Tuning the mean nearest-neighbour distance of Mo (bcc) through the share of Mo replaced by Ta

Which share of Mo replaced by Ta brings the mean nearest-neighbour distance of Mo (bcc) to 2.831 Å, give or take 0.007 Å? Runs with PBE in the unnamed code settle it. The available runs cover 0, 25, 50, 75 and 100 % and nothing in between.

We start at 100 % and obtain 2.875 Å. An extreme setting was tried first, and the result was too high. The settings on the far side of it do not exist, so the search turns to 50 %. This run gives 2.797 Å. A linear estimate based on the last two runs lands at about 72 %, so the next run uses 75 %, the nearest available setting. It gives 2.835 Å. This result falls inside the tolerance, and the search stops here.

All of the runs discussed above are gathered here in the order they were performed.

| share replaced (%) | mean nearest-neighbour distance (Å) |
|---|---|
| 100 | 2.875 |
| 50 | 2.797 |
| 75 | 2.835 |